# Finding a set volume per atom among crystals of space group Pm-3m

Among 14 crystals of space group Pm-3m, which one has a volume per atom of 11.59 Å³, within 1.00 Å³? PBE calculations in the unnamed code are run for one candidate at a time. The table lists the mean atomic mass of all candidates, known beforehand.

```
candidate  mean atomic mass (u)
Sr4Ir                     108.5
Nb3As2                     85.7
Be3GeO                     23.1
Ba3B2                      86.7
Zr4Al                      78.4
Ba3AlP                     94.0
Zn3PbO                     83.9
Hf3F2                     114.7
Ga3InP4                    56.0
Zn3AuP                     84.8
Ni3AgC                     59.2
GaAs4                      73.9
Lu3PbF                    150.2
Co4F                       50.9
```

The choice follows a trend seen in earlier results for crystals of space group Pm-3m. There, a higher mean atomic mass mostly means a larger volume per atom.

Run 1 is Be3GeO. Its volume per atom comes out as 9.60 Å³. Too low, so the search moves to a higher mean atomic mass. Co4F has 50.9 u and gives 12.20 Å³. This crystal meets the target. Done.